### The substitution energy of point defects in crystals that contain aluminium: a targeted search

This page records a search among 10 point defects in crystals that contain aluminium for a substitution energy of 0.89 eV (tolerance 0.20 eV). Each candidate was calculated individually with r2SCAN+rVV10 as implemented in the unnamed plane-wave code. For each candidate, the distance to the site's neighbours has already been calculated. These values are collected below.

| candidate | crystal structure | defect | mean distance to neighbours (Å) |
|---|---|---|---|
| CaAl2 | cubic Laves | Pb-doped, cell of 48 atoms | 2.949 |
| AlBP2 | C2/m | C-doped, cell of 48 atoms | 1.849 |
| AlGa3O6 | R3 | Sn-doped, cell of 40 atoms | 2.146 |
| Al4Ni3Rh | P4/mmm | Mn-doped, cell of 32 atoms | 2.456 |
| AlPd | P2_13 | Ni-doped, cell of 32 atoms | 2.734 |
| Al6Ni2CuPt | P3m1 | Si-doped, cell of 30 atoms | 2.395 |
| SrAlGaS4 | P4/nbm | Hg-doped, cell of 28 atoms | 2.500 |
| AlCuPt2 | P4/mmm | Ag-doped, cell of 32 atoms | 2.748 |
| LaAlO3 | R-3c | Mo-doped, cell of 40 atoms | 2.047 |
| Al3Cu2 | P-3m1 | Ni-doped, cell of 30 atoms | 2.566 |

Among point defects in crystals that contain aluminium, a larger distance to the site's neighbours has in earlier results mostly gone together with a lower substitution energy, and the search makes use of this.

Starting with Hg-doped SrAlGaS4, the result is 4.70 eV.

The value lies above the target. Pb-doped CaAl2, whose distance to the site's neighbours is larger at 2.949 Å, is therefore calculated next and gives 0.22 eV.

The next candidate is Ni-doped AlPd, selected for its smaller distance to the site's neighbours of 2.734 Å, since the previous value was too low. Its result is 0.78 eV.

Since the value is within the tolerance, this crystal is identified as the one sought, and no further candidates need to be examined.